# Setting biaxial strain in the (001) plane to reach a chosen mean nearest-neighbour distance in In2AsP (Pmm2)

For In2AsP (Pmm2), the question is which biaxial strain in the (001) plane yields a mean nearest-neighbour distance of 2.6037 Å, within 0.0020 Å. The answer is sought through PET-OMAD-S calculations performed with UPET. The admissible settings are limited to 0, +1.5, +3 and +4.5 %.

At 0 %, the initial calculation yields 2.5807 Å. At this stage the result is too low. It is known that stretching a crystal usually moves its atoms apart. The search therefore moves to +3 %, where the value is 2.6034 Å. With this result inside the tolerance, the search stops.